Among 10 crystals of space group P4/mmm, one is sought whose density of states near the Fermi level is 0.701 states/eV per atom within 0.020 states/eV per atom. Calculations with r2SCAN+SOC in the unnamed code are run on one candidate after another. Relaxation of the structures was done separately, with PBEsol. The mean atomic mass of every candidate is already known and listed below.

```json
[
  {"candidate": "Hf3TaC4", "mean atomic mass (u)": 95.56},
  {"candidate": "Zr2CN", "mean atomic mass (u)": 52.12},
  {"candidate": "ZrHf3C4", "mean atomic mass (u)": 84.34},
  {"candidate": "Ta2RuW", "mean atomic mass (u)": 161.70},
  {"candidate": "Hf3TiC4", "mean atomic mass (u)": 78.92},
  {"candidate": "TiRu2Mo", "mean atomic mass (u)": 86.49},
  {"candidate": "TiNbRu2", "mean atomic mass (u)": 85.73},
  {"candidate": "TiRu2W", "mean atomic mass (u)": 108.46},
  {"candidate": "CdHgO2", "mean atomic mass (u)": 86.25},
  {"candidate": "TiTaRu2", "mean atomic mass (u)": 107.74}
]
```

For crystals of space group P4/mmm, the mean atomic mass and the density of states near the Fermi level have mostly risen together in earlier results. So we pick candidates with that in mind. For TiNbRu2, the first candidate, the calculation gives 0.670 states/eV per atom. The result is too low. We move to TiRu2Mo, whose mean atomic mass is higher at 86.49 u, and get 0.686 states/eV per atom. That fits the target of 0.701 states/eV per atom. The crystal is found after two runs.